# MnSiSb2 (P3m1): finding the biaxial strain in the (0001) plane that gives the wanted net spin moment per atom

At what biaxial strain in the (0001) plane does the net spin moment per atom of MnSiSb2 (P3m1) come to 0.974 μB within 0.005 μB? I determined this with r2SCAN calculations in VASP. The crystal structures were relaxed beforehand with LDA, not with the method used here. The available runs cover -1.5, 0, +1.5 and +3 % and nothing in between.

The first run, at −1.5 %, gives 0.914 μB. My first run used a setting at one end of the available range, and the value came out too low. That left only the settings on one side. I ran +1.5 % next, and it gave 0.974 μB. This result meets the target within the tolerance, and two runs were enough.